The pressure at which HfO2 (rutile) reaches a target density

At which pressure does the density of HfO2 (rutile) reach 9.17 g/cm³, within 0.02 g/cm³? PBE calculations in VASP 6.6.1 answer this. Runs are possible at 0, 3, 6 and 12 GPa, and at no other setting.

At 12 GPa, the first calculation yields 9.66 g/cm³. The current result is too high. We use the fact that pressure raises the density and choose 3 GPa as the next setting. This run gives 9.31 g/cm³. A linear estimate puts the target at about −0.6 GPa. The closest available setting is 0 GPa, which yields 9.18 g/cm³. This matches the target 9.17 g/cm³ within the tolerance, so no further run is needed. The search uses three runs.